A change in volume per atom of -0.973 % is wanted, within 0.060 %. The candidates are 11 niobium-doped crystals that contain vanadium. Each is calculated in turn, with MACE-MPA-0 in MACE.

Earlier calculations give the following values of distance to the site's neighbours for the candidates.

| candidate | crystal structure | defect | mean distance to neighbours (Å) |
|---|---|---|---|
| TiVO4 | P-42_1m | Nb-doped, cell of 24 atoms | 2.01 |
| VNiSi | half-Heusler | Nb-doped, cell of 24 atoms | 2.43 |
| V5Mo | P-3m1 | Nb-doped, cell of 36 atoms | 2.66 |
| TaV4Mo | F-43m | Nb-doped, cell of 24 atoms | 2.56 |
| VFe2N3 | P3m1 | Nb-doped, cell of 24 atoms | 2.07 |
| ScTa2V | Pmm2 | Nb-doped, cell of 32 atoms | 3.00 |
| Ti2TaVSi4 | Pmm2 | Nb-doped, cell of 32 atoms | 2.83 |
| ZrTi2VC4 | Pmmm | Nb-doped, cell of 32 atoms | 2.20 |
| Sr3V2O8 | R-3m | Nb-doped, cell of 26 atoms | 1.86 |
| BiVO4 | I4_1/amd | Nb-doped, cell of 36 atoms | 1.87 |
| V3Pd | Pm-3n | Nb-doped, cell of 32 atoms | 2.84 |

For niobium-doped crystals that contain vanadium, earlier results indicate that a larger distance to the site's neighbours mostly goes with a smaller change in volume per atom. The candidates are chosen with this in mind.

A first calculation is made for Nb-doped ZrTi2VC4. It gives 1.722 %. The value is too high. The next candidate, Nb-doped ScTa2V, has a larger distance to the site's neighbours (3.00 Å). For it, -0.998 % is obtained. This is the crystal that was looked for, and the search ends.